Search among crystals that contain tantalum for a given formation energy

We screen 11 crystals that contain tantalum for a formation energy of -0.250 eV/atom, within 0.030 eV/atom, calculating one candidate after another with r2SCAN in the unnamed code. Earlier calculations provide the mean nearest-neighbour distances below for the candidates.

```
candidate          mean nearest-neighbour distance (Å)
Ta2V (I4/mmm)                                    2.733
TaWMo2 (Cmm2)                                    2.723
Hf2TaN (Cmmm)                                    2.197
TiTa2NbC4 (I-4m2)                                2.205
TaAl2Cu (P4/mmm)                                 2.730
TaCo2Ir (P4/mmm)                                 2.624
Ta3W2N5 (Amm2)                                   2.207
TaNb2W (F-43m)                                   2.825
Ta3C2 (P-3m1)                                    2.178
Ta2NbC3 (I4/mmm)                                 2.215
LiTaSe3 (R3c)                                    2.481
```

For crystals that contain tantalum, earlier results show mean nearest-neighbour distances and formation energies rising together in most cases, and the choice of candidates follows this. We start with Ta3W2N5, which gives -0.868 eV/atom. To raise the result, TaCo2Ir is chosen for its larger mean nearest-neighbour distance of 2.624 Å. It gives -0.303 eV/atom. A linear estimate from the last two results gives a mean nearest-neighbour distance of about 2.663 Å. The closest remaining candidate, TaWMo2 at 2.723 Å, yields -0.068 eV/atom. Of the values computed in three runs, the one for TaCo2Ir (-0.303 eV/atom) came closest. By those results and the search rule, the wanted crystal should have a mean nearest-neighbour distance between 2.624 Å and 2.723 Å. No untried candidate falls there, so the search ends without a result.